**Adjusting the biaxial strain in the (0001) plane to set the maximum zone-centre phonon frequency without LO shift of Cd2PbSe2S (P-3m1)**

For Cd2PbSe2S (P-3m1), we searched for the biaxial strain in the (0001) plane yielding a maximum zone-centre phonon frequency without LO shift of 221.2 cm⁻¹ within 0.9 cm⁻¹, with each run calculated at the PET-MAD-S 1.6 level in UPET 0.3.1. Runs can be carried out only at 0, +1.2, +2.4 and +3.6 %, with no intermediate settings.

A first calculation at +1.2 % gives a value of 216.3 cm⁻¹. This falls below the target, so a second run at 0 % was needed to see which way to proceed, and it gives 221.6 cm⁻¹. The result lies close enough to 221.2 cm⁻¹ to fall within the tolerance, and no further runs are needed.